Our task concerns GaSbP6 (R3m). We look for the biaxial strain in the (0001) plane at which its strain normal to the plane is 1.52 %, within 0.30 %. The calculations use PBEsol and run in VASP. Only the following settings can be chosen for a run: -2, -1, +1 and +2 %.

Our starting point is −2 %. There the calculation gives 2.91 %. The current value is too high. Here the physics helps, since a crystal that is stretched in a plane usually gets thinner across it. The next setting is therefore +1 %. It gives −1.19 %.

Draw a straight line through the last two runs. It reaches the target at about −1.0 %. The nearest available setting is −1 %, which gives 1.41 %. This value lies within the tolerance. The search ends after three runs.